The aim is to find the biaxial strain in the (001) plane that brings the density of ZrTa3C4 (C2/m) to 12.28 g/cm³ within 0.01 g/cm³. We calculate this with PET-OMat-S in UPET 0.3.1. We compute this quantity only at -0.5, 0, +0.5 and +1 %.

A first calculation at 0 % gives 12.19 g/cm³. The value so far is too low. Since stretching a crystal usually lowers its density, the next run uses -0.5 %, which gives 12.28 g/cm³. With this value inside the tolerance around the target of 12.28 g/cm³, the search concludes.